We search 11 films that contain gallium for one with an ionisation energy of 5.53 eV to within 0.04 eV, computing each candidate in turn with LDA in VASP 6.6.1. Previous calculations provide the following values of band gap for the candidates:

```
candidate        crystal structure    film  band gap (eV)
Ga2SbP(11-20)                  R3m   4.0 Å          1.407
AlGaPN(11-20)                 P3m1   5.2 Å          1.448
GaAgO2(11-20)                 P3m1   6.2 Å          0.850
GaAlN2(11-20)                 P3m1   6.2 Å          2.284
GaP(10-10)                wurtzite   9.9 Å          1.266
GaInSbAs(11-20)               P3m1   4.2 Å          1.324
GaInSb2(11-20)                 R3m   4.4 Å          0.974
Li3AlGa2O6(100)               C2/m  12.9 Å          2.168
GaInTe2(11-20)                R-3m   4.2 Å          0.380
Ga2O3(001)                    C2/m   5.6 Å          1.531
Ga3AlN4(010)                    Cm   4.7 Å          1.477
```

The choice of the next candidate follows a trend seen in earlier results for films that contain gallium: a larger band gap mostly accompanies a higher ionisation energy. Starting with Ga3AlN4(010), we obtain an ionisation energy of 5.76 eV. The result exceeds the target. We turn to GaP(10-10), whose band gap is smaller at 1.266 eV, and obtain 5.37 eV. Linear estimation gives a band gap of about 1.353 eV for the target. Among the candidates left, GaInSbAs(11-20) lies nearest at 1.324 eV, and its result is 5.39 eV. Too low: the next candidate needs a larger band gap. AlGaPN(11-20), at 1.448 eV, yields 5.54 eV. This is the crystal sought, and the search ends after four runs.